# Shear modulus of CdO (rock salt) as a function of share of Cd replaced by Ca

This section describes a search for the share of Cd replaced by Ca that brings the shear modulus of CdO (rock salt) to 66.73 GPa, within a tolerance of 2.00 GPa. All runs used PBEsol in VASP. The setting can take only the values 0, 25, 50, 75 and 100 %, and no other values were available for the calculations.

The search begins at 75 %, with a result of 73.51 GPa. Because the value is too high and one run gives no direction, we made a second run at 25 %. This yields 58.48 GPa. Fitting a straight line to the last two points gives an estimate of about 52 %. The next run is at the nearest available setting, 50 %, and gives 66.31 GPa. This is within the tolerance of the target, and the search ends here.

Each run mentioned in the text appears in the table below, arranged in the order of calculation.

| share replaced (%) | shear modulus (GPa) |
|---|---|
| 75 | 73.51 |
| 25 | 58.48 |
| 50 | 66.31 |